**Searching crystals that contain gallium for a target volume per atom**

The task: find one of 14 crystals that contain gallium whose volume per atom is 17.1 Å³, within 0.7 Å³. We calculate candidates one by one with PET-OMAD-S in UPET.

The table gives the known mean atomic mass of each candidate.

| candidate | structure | mean atomic mass (u) |
|---|---|---|
| GaCuRu | I4mm | 78.1 |
| Ga2B2PN3 | Amm2 | 29.3 |
| Ga2InN3 | Cm | 49.4 |
| Al3Ga2BP6 | P3m1 | 34.8 |
| Ga2BSb3 | P3m1 | 85.9 |
| Al2GaP2N | I-4m2 | 33.3 |
| GaIn4Sb3AsP | Cm | 100.0 |
| AlGa2SbP2 | I-4m2 | 58.4 |
| ScAl2Ga4AsN8 | I-4m2 | 35.3 |
| AlGaIn2As4 | I-4 | 78.3 |
| Ga4AsN3 | Pmm2 | 49.5 |
| GaInAs2 | C2 | 83.6 |
| Ga4As3P | I-42m | 66.8 |
| AlGa4Sb5 | R3m | 91.5 |

Among crystals that contain gallium, a higher mean atomic mass mostly goes with a larger volume per atom, as earlier results show. This guides our next pick.

AlGaIn2As4 goes first. It gives 25.4 Å³. Above the target. Next comes Ga2InN3, with a lower mean atomic mass of 49.4 u. It gives 12.7 Å³. A straight line through the last two results puts the target at a mean atomic mass of about 59.4 u. AlGa2SbP2 comes nearest among those left, with 58.4 u. It gives 22.8 Å³. Fit a straight line to the last two results. The target sits at a mean atomic mass of about 53.3 u. Ga4AsN3, with 49.5 u, is the best match left and yields 13.6 Å³. The search ends here without a match. The results so far and the search rule place the wanted mean atomic mass between 49.5 u and 58.4 u. No untried candidate falls in that range. The closest result is that of Ga4AsN3, with 13.6 Å³.